# Biaxial strain in the (0001) plane as a means of setting the volume per atom of Ga3InB4O12 (R32)

The aim is to find the biaxial strain in the (0001) plane at which Ga3InB4O12 (R32) has a volume per atom of 9.51 Å³, to within 0.01 Å³. Calculations were carried out with MACE-MPA-0+D3(BJ) in MACE. Runs can be carried out at -2.4, -1.6, -0.8 and 0 % and at no other settings.

The value obtained at 0 %, the starting point, is 9.61 Å³.

The result up to this point is too high. Given that stretching a crystal usually gives it more volume, the setting -1.6 % is taken next, and it gives 9.42 Å³.

A linear estimate from the last two results places the target near -0.84 %, so the next run is made at -0.8 %, yielding 9.51 Å³.

This result is close enough to the target, within the stated tolerance, and the search ends at this point.